Goal: find the strain along [010] under uniaxial stress at which the minimum direct gap of Ta2O5 (Cmmm) reaches 3.200 eV, within 0.009 eV. Calculations with r2SCAN+rVV10 in VASP. The crystal structures used here had been relaxed with PBE. The grid of settings is fixed at -2, -1, 0, +1 and +2 %, so every run has to use one of these.

The first calculation, at 0 %, returns 3.228 eV. Result too high, direction unknown. At +1 %: 3.272 eV. The last two runs put the target at about −0.6 % on a straight line. The closest setting, −1 %, gives 3.182 eV. Result of the search: no setting fits. The neighbours −1 % and 0 % bracket 3.200 eV, but both lie outside the tolerance. Closest is −1 % with 3.182 eV. A straight line through both results crosses 3.200 eV at roughly −0.6 %.